## Progress on matching a set effective hole mass among crystals of three elements

Using r2SCAN in GPAW, we searched among 8 crystals of three elements for one whose effective hole mass is 0.32 mₑ, allowing a deviation of 0.05 mₑ, and calculated the candidates one by one.

Previous calculations provide the band gap for all candidates, which are summarised in the table that follows.

| candidate | band gap (eV) |
|---|---|
| ScAlN2 (P4/mmm) | 1.161 |
| Al3P2N (P3m1) | 0.598 |
| K2TeBr6 (Fm-3m) | 2.080 |
| Al3InO6 (Pm) | 2.381 |
| AlIn3P4 (P-43m) | 1.686 |
| Li8I7Cl (Fm-3m) | 4.396 |
| LuYO3 (Pnma) | 5.007 |
| Sr3AlAs3 (Cmce) | 1.321 |

Among crystals of three elements, a larger band gap has generally gone together with a larger effective hole mass in earlier results, so the search was steered accordingly.

Our starting point was Sr3AlAs3, for which the calculation gave 0.54 mₑ.

That was higher than wanted, so the search continued with ScAlN2, which has a smaller band gap at 1.161 eV. Its result was 0.33 mₑ.

This is the crystal that was sought, so the search ended here after two runs.